Locating a crystal with a set density among crystals of space group Cm

Of 15 crystals of space group Cm, which reaches a density of 4.0 g/cm³, within 0.4 g/cm³? Calculations with PBEsol in the unnamed plane-wave code answer this, one candidate at a time. The following table gives the known mean atomic mass of each candidate.

| candidate | mean atomic mass (u) |
|---|---|
| TiTa5Si3C3 | 89 |
| Ga6Sb4AsP | 84 |
| TaAgPt3 | 175 |
| Nb3Co6PtW3 | 106 |
| Ge3Sn3Te3SeS2 | 92 |
| Sc3AlInN5 | 35 |
| MgZn3CdO5 | 41 |
| Al2GaIn3N6 | 46 |
| AlGa3Sb3As | 85 |
| Zn2SnTe2Se | 97 |
| Ta2O5 | 63 |
| GeSn2Te3Se | 110 |
| LuScGa2O6 | 46 |
| Si7C | 26 |
| Cd3HgTeS3 | 95 |

Within crystals of space group Cm, earlier results show mean atomic mass and density mostly rising together, a higher mean atomic mass with a higher density. This guides the search.

The search starts with Ta2O5, which gives 8.2 g/cm³. Too high. Next is a crystal with a lower mean atomic mass: Si7C, at 26 u. It gives 2.5 g/cm³. Following a linear estimate, the target should lie at a mean atomic mass of about 36 u. No remaining crystal is closer to this than Sc3AlInN5, at 35 u. Its result is 5.3 g/cm³. After three runs, no crystal was found. The results so far and the guiding rule place the mean atomic mass of the wanted crystal between 26 u and 35 u. None of the remaining candidates lies in this interval. The nearest value was that of Sc3AlInN5, 5.3 g/cm³.